At what pressure does the band gap of Sr2ZrSnO6 (P4/mmm) reach 3.84 eV, within 0.04 eV? Calculations with PBEsol in VASP 6.6.1 answer this. The choice of setting is limited to 0, 3, 6, 9 and 12 GPa.

A first calculation at 0 GPa gives 3.62 eV.

The value from the first run is too low. That run used an extreme setting, so every remaining setting lies on one side. We try 3 GPa next and get 3.82 eV.

The target is 3.84 eV, and this result lies within the tolerance. We stop here.